Y6ScInN8 (P2/m): reaching a set volume per atom by adjusting biaxial strain in the (001) plane

The question for Y6ScInN8 (P2/m) is at which biaxial strain in the (001) plane its volume per atom reaches 14.341 Å³, within 0.020 Å³. I am answering it with PBE calculations in VASP. I have set up calculations at -0.5, 0, +0.5 and +1 % only. Settings between these values are not possible.

My first calculation was at -0.5 %. The result is 14.022 Å³.

The value so far was too low. Since stretching a crystal usually gives it more volume, I moved to 0 %, on the side this points to, and obtained 14.128 Å³.

Fitting a line to the last two runs puts the target at about +1.00 %, so I went to +1 % as the nearest setting. It gives 14.341 Å³.

This result lies within the tolerance, and I ended the search at this point.